This section describes how I searched for the strain along [1-100] under uniaxial stress at which the band gap of GaP (wurtzite) equals 2.009 eV within 0.008 eV, with calculations at the G0W0@PBE level in VASP 6.6.1. The structures used here are those obtained from an earlier relaxation with PBEsol. Only 0, +0.5, +1 and +1.5 % can be used as settings.

I started at 0 %, which gives 2.119 eV.

First run: an extreme setting, and the value is too high. There is nothing further out in that direction, so the search moves the other way. +0.5 % gives 2.063 eV.

Drawing a straight line through the two most recent results puts the target at roughly +0.98 %. The nearest setting I can use is +1 %. It gives 2.007 eV.

The value is within the tolerance, so the search was complete after three runs.